**Setting the Fermi velocity of Ni2CuSn (F-43m) by variation of pressure**

A search was made for the pressure that brought the Fermi velocity of Ni2CuSn (F-43m) to 6.21 ×10⁵ m/s, within 0.01 ×10⁵ m/s, using calculations with PBEsol in Elk. These calculations were performed on structures relaxed in advance with r2SCAN. Runs were possible only at the following settings: 0, 1.5, 3, 4.5 and 6 GPa.

The search began at 0 GPa, where the result was 6.14 ×10⁵ m/s.

Since the first run already lay at an end of the range and fell below the target, the remaining choices lay on a single side. The search moved to 3 GPa, where the result was 6.26 ×10⁵ m/s.

A linear estimate from the last two runs placed the target near 1.8 GPa. The run was made at the closest available setting, 1.5 GPa, and gave 6.21 ×10⁵ m/s.

As this was within the tolerance, the search stopped at that point.